Which of 12 crystals that contain cadmium reaches an effective electron mass of 0.41 mₑ, within 0.01 mₑ? To answer this, the effective electron mass is computed with PBE in CP2K 2026.2 for one candidate at a time. A prior relaxation with PBEsol provided the crystal structures on which these calculations are based. As a starting point, the workflow draws on earlier calculations of the band gap, listed here for every candidate.

| candidate | structure | band gap (eV) |
|---|---|---|
| ZrCdO3 | R3c | 2.673 |
| ZnCdSi2O6 | C2/c | 2.785 |
| MgZnCd2Te4 | I-4 | 1.289 |
| Cd5Te4S | R3m | 0.336 |
| CdSnO3 | R32 | 0.514 |
| MgZn2CdO4 | P3m1 | 0.437 |
| MgCd3Sn2O8 | Pm | 0.958 |
| ZnCdGeSnO6 | R3 | 1.479 |
| MgZnCd2Te4 | P222_1 | 1.274 |
| Cd2GeSnO6 | R3 | 0.874 |
| LaScCdO4 | I4mm | 0.842 |
| MgHf2CdO6 | Pmn2_1 | 3.312 |

The choice is guided by earlier results for crystals that contain cadmium, where the effective electron mass is mostly larger when the band gap is larger. Beginning with ZnCdSi2O6, the workflow obtains an effective electron mass of 0.39 mₑ. The result falls short of the target, so the search moves to MgHf2CdO6, whose band gap of 3.312 eV is larger. It gives 0.41 mₑ. Since the result lies within the tolerance around the target of 0.41 mₑ, this crystal is the one sought, and the search is complete.